Candidates are taken from 8 crystals of space group I4/mmm and calculated one by one with Quantum ESPRESSO 7.5 at the LDA level, until one has a minimum optical phonon frequency within 5.00 cm⁻¹ of 215.90 cm⁻¹. Values of the mean nearest-neighbour distance, known from earlier calculations, are:

```
candidate  mean nearest-neighbour distance (Å)
Ti2VC3                                   2.072
SrRh2P2                                  2.498
Li2GeN2                                  1.818
Li2SiN2                                  1.763
BaO2                                     1.848
CaRh2P2                                  2.429
SrPd2As2                                 2.669
BaRh2P2                                  2.520
```

Among crystals of space group I4/mmm, a larger mean nearest-neighbour distance has mostly gone with a lower minimum optical phonon frequency in earlier results, and the search uses this. The first candidate is BaRh2P2. Its minimum optical phonon frequency is 85.29 cm⁻¹. Too low. Next candidate with a smaller mean nearest-neighbour distance: Li2GeN2 (1.818 Å), result 165.71 cm⁻¹. Since the value is below the target, Li2SiN2 is chosen for its smaller mean nearest-neighbour distance (1.763 Å). Result: 213.26 cm⁻¹. This crystal fits the search, which ends after three runs.